Protocol: the volume per atom needed for a target pressure of HgTe (zinc blende)

Using VASP with BLYP, I determine at which volume per atom the pressure of HgTe (zinc blende) is 0.0 GPa, to within 0.2 GPa. I can run the calculations only at the following settings: 31.223, 32.551, 33.495, 34.544, 35.136, 38.338, 39.354, 39.932 and 40.734 Å³.

My first calculation is at 31.223 Å³, with a result of 12.7 GPa. So far the value is too high. It is known that a smaller volume means a higher pressure. I therefore choose 33.495 Å³ as the next setting and obtain 7.7 GPa. I estimate the target at about 36.99 Å³ with a straight line through the previous two runs. Running at 38.338 Å³, the nearest setting, I obtain 1.4 GPa. The linear estimate from the last two runs is about 39.41 Å³. The closest setting is 39.354 Å³. It gives 0.6 GPa. Drawing a straight line through the last two runs puts the target at roughly 40.12 Å³. I take 39.932 Å³, the nearest available, and get 0.1 GPa. The result lies within the tolerance. I end the search after five runs.

I list the complete sequence of runs below, in the order in which I performed them.

| volume per atom (Å³) | pressure (GPa) |
|---|---|
| 31.223 | 12.7 |
| 33.495 | 7.7 |
| 38.338 | 1.4 |
| 39.354 | 0.6 |
| 39.932 | 0.1 |